To find which of 12 titanium-doped crystals that contain tungsten reaches a substitution energy of -1.3 eV (within 0.2 eV), candidates were run one by one with r2SCAN in the unnamed plane-wave code.

Known values of the distance to the site's neighbours, from earlier calculations, are as follows.

```json
[
  {"candidate": "Co3W", "crystal structure": "P6_3/mmc", "defect": "Ti-doped, cell of 24 atoms", "mean distance to neighbours (Å)": 2.540},
  {"candidate": "W2C", "crystal structure": "P-31m", "defect": "Ti-doped, cell of 27 atoms", "mean distance to neighbours (Å)": 2.111},
  {"candidate": "NbWMo", "crystal structure": "P3m1", "defect": "Ti-doped, cell of 27 atoms", "mean distance to neighbours (Å)": 2.771},
  {"candidate": "NbW2Mo2C5", "crystal structure": "P3m1", "defect": "Ti-doped, cell of 40 atoms", "mean distance to neighbours (Å)": 2.222},
  {"candidate": "W", "crystal structure": "bcc", "defect": "Ti-doped, cell of 32 atoms", "mean distance to neighbours (Å)": 2.753},
  {"candidate": "WN", "crystal structure": "WC type", "defect": "Ti-doped, cell of 36 atoms", "mean distance to neighbours (Å)": 2.169},
  {"candidate": "WMoN2", "crystal structure": "Pmc2_1", "defect": "Ti-doped, cell of 32 atoms", "mean distance to neighbours (Å)": 2.177},
  {"candidate": "TaW7N8", "crystal structure": "Pm", "defect": "Ti-doped, cell of 32 atoms", "mean distance to neighbours (Å)": 2.176},
  {"candidate": "W2MoSi4Ge2", "crystal structure": "Fmm2", "defect": "Ti-doped, cell of 27 atoms", "mean distance to neighbours (Å)": 2.649},
  {"candidate": "VWN2", "crystal structure": "Pmm2", "defect": "Ti-doped, cell of 32 atoms", "mean distance to neighbours (Å)": 2.134},
  {"candidate": "Al2WMo5", "crystal structure": "P-4m2", "defect": "Ti-doped, cell of 32 atoms", "mean distance to neighbours (Å)": 2.878},
  {"candidate": "TaWMo", "crystal structure": "I4mm", "defect": "Ti-doped, cell of 27 atoms", "mean distance to neighbours (Å)": 2.956}
]
```

Guided by earlier results for titanium-doped crystals that contain tungsten, where a larger distance to the site's neighbours mostly came with a higher substitution energy, the search picks candidates accordingly.

Run 1: Ti-doped TaW7N8, with -4.4 eV.

That is too low, so a crystal with a larger distance to the site's neighbours is next: Ti-doped NbWMo, with a distance to the site's neighbours of 2.771 Å. It gives -0.1 eV.

Linear estimate from the last two results: a distance to the site's neighbours of about 2.605 Å. The closest candidate left is Ti-doped W2MoSi4Ge2, at 2.649 Å, which yields -0.5 eV.

With the result too high, the search moves to Ti-doped Co3W, whose distance to the site's neighbours is 2.540 Å, a smaller value. It yields -1.2 eV.

Since this crystal fits, the search stops after four runs.